For 10 crystals that contain zinc, the bulk modulus is calculated with PET-MAD-S 1.6+D3(BJ) in UPET, candidate by candidate, until one reaches 81.1 GPa within 1.0 GPa.

Earlier calculations provide the mean nearest-neighbour distance for the candidates as follows.

| candidate | structure | mean nearest-neighbour distance (Å) |
|---|---|---|
| ZnSe | R3m | 2.4387 |
| Mg2Zn2TeS3 | Pmm2 | 2.4125 |
| ZnHgS2 | P-4m2 | 2.3899 |
| Zn4Ge2SnPbAs8 | C2 | 2.4597 |
| MgZnF4 | I4_1md | 1.9866 |
| ZnTe | R3m | 2.6269 |
| ZnS | R3m | 2.3219 |
| MgZn2CdTeS3 | Pmm2 | 2.4235 |
| ZnCd4Te3Se2 | R3m | 2.6542 |
| MgZn2CdTe4 | Pm | 2.6686 |

Among crystals that contain zinc, a larger mean nearest-neighbour distance mostly goes with a lower bulk modulus, according to earlier results. This guides the choice of candidates.

The first run, for MgZn2CdTeS3, yields a bulk modulus of 61.5 GPa. Too low. The next candidate, ZnS, has a smaller mean nearest-neighbour distance of 2.3219 Å and gives 78.0 GPa. To raise the result, the search moves to a smaller mean nearest-neighbour distance, choosing MgZnF4 (1.9866 Å). Its result is 109.5 GPa. The search ends without a match. Based on the results so far and the rule that guided the search, the wanted crystal should have a mean nearest-neighbour distance between 1.9866 Å and 2.3219 Å, but none of the untried candidates falls in this range. The closest result came from ZnS, with 78.0 GPa.